The question was which of 9 films with (010) faces that contain antimony had a surface energy of 0.41 J/m², within 0.01 J/m². The surface energy was calculated with PBEsol in VASP, one candidate at a time.

For each candidate, the mean nearest-neighbour distance was available from previous calculations, as the table shows.

| candidate | crystal structure | film | mean nearest-neighbour distance (Å) |
|---|---|---|---|
| Al2GaSb2As(010) | Imm2 | 6.4 Å | 2.549 |
| GeSnSb2Te5(010) | Cm | 9.1 Å | 2.862 |
| GaIn2Sb3(010) | Imm2 | 6.8 Å | 2.737 |
| In4AuPdSb4(010) | C222 | 17.7 Å | 2.792 |
| InAlSb2(010) | Cm | 5.6 Å | 2.893 |
| In2BiSb(010) | P2_1/m | 4.8 Å | 3.111 |
| Ga5Sb4As(010) | Cm | 6.4 Å | 2.569 |
| Ga5SbAs4(010) | Cm | 8.2 Å | 2.457 |
| GaAlSb2(010) | Cm | 8.3 Å | 2.714 |

In choosing among the candidates, use was made of earlier results for films with (010) faces that contain antimony: those with a larger mean nearest-neighbour distance had mostly shown a lower surface energy.

The first candidate was Ga5SbAs4(010), whose surface energy came out at 0.63 J/m².

As the value was above the target, GaIn2Sb3(010) was calculated next, having a larger mean nearest-neighbour distance, 2.737 Å. It gave 0.50 J/m².

By a linear estimate through the last two results, the target lay at a mean nearest-neighbour distance of about 2.931 Å. Of those not yet calculated, InAlSb2(010), at 2.893 Å, came closest. It gave 0.27 J/m².

A linear estimate from the last two results placed the target near a mean nearest-neighbour distance of 2.798 Å. The closest remaining candidate was In4AuPdSb4(010), with 2.792 Å, which gave 0.41 J/m².

It was thus the crystal that had been looked for, with a result matching the target of 0.41 J/m².